At what strain along [100] under uniaxial stress does the density of PdPt3Si4 (P-1) come to 11.13 g/cm³, within 0.01 g/cm³? To answer this, we ran calculations with r2SCAN in the unnamed plane-wave code at a sequence of settings. The calculations could only be carried out at -4.5, -3, -1.5 and 0 %, so the answer has to be read from these settings.

The first run, at -1.5 %, gave 11.19 g/cm³. The value obtained so far was too high, and since stretching a crystal usually lowers its density, the search moved to 0 %, which gave 11.13 g/cm³. Since this is within the tolerance, the search was complete.